We look for an effective hole mass of 0.75 mₑ, within 0.05 mₑ, among 11 crystals that contain aluminium. The effective hole mass is calculated with PBEsol in VASP 6.6.1, one candidate at a time.

We already know the band gap of each candidate from earlier calculations:

| candidate | band gap (eV) |
|---|---|
| Al3GaIn4P8 (P3m1) | 1.26 |
| Sc2AlGa4InAs8 (Pm) | 0.48 |
| LaSc2Al2Bi3O12 (P-4) | 1.89 |
| Y2Al2In3N7 (R3m) | 1.39 |
| Al4In8SbAsP10 (Cm) | 0.66 |
| YTaNbAlO8 (P2) | 3.44 |
| LiAlTe2 (R3m) | 0.36 |
| AlGa5As4P2 (Pmm2) | 1.04 |
| YAl2GaN4 (P3m1) | 1.85 |
| AlGaO3 (R-3c) | 2.99 |
| LuY3Al2O9 (P31m) | 3.88 |

Among crystals that contain aluminium, a larger band gap mostly goes with a larger effective hole mass, according to earlier results. That helps us pick the next candidate. The first candidate is AlGa5As4P2. Its effective hole mass comes out as 0.15 mₑ. The result is too low. We move to a larger band gap and take LaSc2Al2Bi3O12 (1.89 eV). It gives 0.74 mₑ. So the search ends here, after two runs. This is the crystal we wanted.